The aim here is to identify, among 13 crystals of space group P3m1, a crystal whose band gap equals 2.4 eV within 0.1 eV. Candidates are calculated one after another with LDA in the unnamed plane-wave code. Known values of the mean atomic mass for all candidates are collected in the table below.

```
candidate,mean atomic mass (u)
CdZnS2,60.48
ZrSeS,67.42
ZnS,48.72
SnSeS,76.58
MgZnO2,30.42
PbI2,153.67
MgO,20.15
TiSeS,52.97
Al2Ga3N5,33.32
AlSiCN,20.27
InGa3N4,47.50
Hg3Se2S,131.96
HfSeS,96.51
```

Among crystals of space group P3m1, a higher mean atomic mass has in earlier results mostly gone together with a smaller band gap. The search draws on this tendency.

1. CdZnS2 is calculated first and gives 1.3 eV.
2. To raise the result, the search moves to a lower mean atomic mass, selecting MgO (20.15 u). The value obtained is 3.7 eV.
3. On a linear estimate, the target should be met at a mean atomic mass near 42.00 u. InGa3N4, with a mean atomic mass of 47.50 u, is the nearest of the remaining crystals and gives 0.8 eV.
4. A straight line through the preceding two results meets the target at a mean atomic mass of approximately 32.41 u. The candidate closest to this is Al2Ga3N5, with 33.32 u, and it yields 2.4 eV.

The result matches the target of 2.4 eV, so this crystal is the one sought.